The task is to find which of 11 crystals that contain gallium has a transverse speed of sound of 2.4 km/s, give or take 0.1 km/s. Each candidate is calculated in turn with PBEsol, using the unnamed code. The table below gives the mean nearest-neighbour distance for each candidate, taken from earlier calculations.

```
candidate       structure  mean nearest-neighbour distance (Å)
Ga6Sb5P              Pmm2                                 2.55
Al3GaIn2P6           P3m1                                 2.39
Sc2GaInO6              R3                                 2.02
Mg2GaAgTe4          I-42m                                 2.69
Sr2CaGa3Ge3H3          R3                                 2.10
Al2GaAg3O6           C2/m                                 1.97
Al2GaCd3Sb3Te3         Cm                                 2.69
GaAl3As4             P3m1                                 2.45
AlGa5As3P3             Cm                                 2.38
GaIn3N4               R3m                                 2.07
Sc2GaN3             P-6m2                                 2.08
```

For crystals that contain gallium, earlier results suggest a useful rule: where the mean nearest-neighbour distance is larger, the transverse speed of sound is mostly lower. This helps decide which candidate to try.

For Sr2CaGa3Ge3H3, tried first, the transverse speed of sound is 2.9 km/s. The result is above the target. Turning to a crystal with a larger mean nearest-neighbour distance, we pick Al3GaIn2P6 (2.39 Å) and get 3.4 km/s. Contrary to what the mean nearest-neighbour distance suggested, Al3GaIn2P6 takes the result further from the target. The rule of thumb has its limits, and we carry on. To bring the value down toward the target, we take Mg2GaAgTe4, with a larger mean nearest-neighbour distance of 2.69 Å. Its result is 1.7 km/s. A linear estimate from the two latest results suggests a mean nearest-neighbour distance of roughly 2.57 Å. Among those not yet tried, Ga6Sb5P is nearest, with 2.55 Å. Its result is 2.4 km/s. The value now falls within the accepted range around the target, so this is the crystal the search was after.